Problem: at which biaxial strain in the (0001) plane does the mean nearest-neighbour distance of Y3TiO6 (P-62m) reach 2.0496 Å, to within 0.0004 Å? This is answered by calculations with PBEsol in VASP. Restrict the search to -1, 0, +1 and +2 %, since these are the only settings at which runs can be carried out.

The first run, at +2 %, gives 2.0507 Å.
At present the value is too high. It is known that stretching a crystal usually moves its atoms apart, so the search moves to +1 %. This gives 2.0497 Å.
This is within the tolerance of the target, so the search ends here.